The aim here is to find the strain along [111] under uniaxial stress at which CoSi2 (fluorite) has a density of 5.13 g/cm³, within 0.01 g/cm³. The calculations use PBEsol in VASP. Runs exist for -1.2, 0, +1.2 and +2.4 % and for no other settings.

We start at 0 %, which gives 5.10 g/cm³. The value so far is too low. Since stretching a crystal usually lowers its density, the next setting to try is -1.2 %, which gives 5.13 g/cm³. That is within the tolerance, so the search stops here.